## Screening films that contain gallium by minimum direct gap

Among 12 films that contain gallium, I looked for one with a minimum direct gap of 2.334 eV, within 0.080 eV, calculating one at a time with PBEsol in VASP. From calculations done before, the mean nearest-neighbour distance of each candidate is as follows:

| candidate | crystal structure | film | mean nearest-neighbour distance (Å) |
|---|---|---|---|
| GaAlSb2(010) | Pmc2_1 | 22.5 Å | 2.64 |
| GaIn3N4(010) | Cm | 6.9 Å | 2.00 |
| AlGaO3(0001) | R-3 | 8.8 Å | 1.85 |
| GaAlN2(010) | Pmc2_1 | 10.9 Å | 1.87 |
| Al2Ga3P5(11-20) | R3m | 7.7 Å | 2.33 |
| Ga3AsP2(100) | I-4m2 | 3.9 Å | 2.30 |
| GaInCu2O4(11-20) | P-3m1 | 4.7 Å | 1.86 |
| Ga2InSb2P(100) | I-4m2 | 4.3 Å | 2.49 |
| Al4GaSb3P2(11-20) | R3m | 8.3 Å | 2.49 |
| Ga3Sb2P(10-10) | – | 11 Å, P at the surface | 2.49 |
| GaIn2As2P(010) | Cm | 8.3 Å | 2.44 |
| Ga3SbAs2(11-20) | P3m1 | 4.1 Å | 2.44 |

Earlier results for films that contain gallium show that those with a larger mean nearest-neighbour distance mostly have a smaller minimum direct gap, so I used that to guide the choice.

The first candidate was GaAlSb2(010), and its minimum direct gap came out as 0.602 eV.

Since the result was too low, I moved to a crystal with a smaller mean nearest-neighbour distance, GaIn3N4(010) (2.00 Å), and got 0.776 eV.

The value was below the target. Going to a smaller mean nearest-neighbour distance meant AlGaO3(0001), at 1.85 Å, which gave 3.697 eV.

The last two results, joined by a straight line, point to a mean nearest-neighbour distance of about 1.92 Å. Among those left, GaAlN2(010) is closest with 1.87 Å. Its result was 2.388 eV.

This one fits, and the search ended after four runs.